Matching a desired band gap across crystals of space group I-4m2 that contain selenium

The aim is to identify one of 8 crystals of space group I-4m2 that contain selenium with a band gap of 1.8 eV, accurate to 0.1 eV, and HSE06 calculations in VASP are carried out candidate by candidate. The geometries entering these calculations stem from an earlier relaxation with PBE. For all candidates the mean atomic mass is available in advance, as the following table shows.

| candidate | mean atomic mass (u) |
|---|---|
| Cd5Te3Se2 | 110 |
| GeSb2Se4 | 90 |
| Mg4CdSe5 | 60 |
| ZnHg2Te2Se | 133 |
| Zn5TeSe2S2 | 68 |
| CdHg2Te2Se | 141 |
| ScSnSe2I | 90 |
| Zn5Te3Se2 | 87 |

Earlier results for crystals of space group I-4m2 that contain selenium show that those with a higher mean atomic mass mostly have a smaller band gap, and this trend guided the choice of candidates. Beginning with Mg4CdSe5, one obtains a band gap of 2.9 eV. The value lies above the target, which points to a candidate whose mean atomic mass is higher. For GeSb2Se4, with 90 u, the result is 0.0 eV. A straight line through the last two results puts the target at a mean atomic mass of about 71 u. Of the remaining candidates, Zn5TeSe2S2 comes nearest with 68 u, and it gives 2.0 eV. As the result exceeds the target, the search turns to a crystal with a higher mean atomic mass, namely Zn5Te3Se2 (87 u), and obtains 1.9 eV. As this result meets the target within the tolerance, this crystal is the one being looked for, and the search was complete after four runs.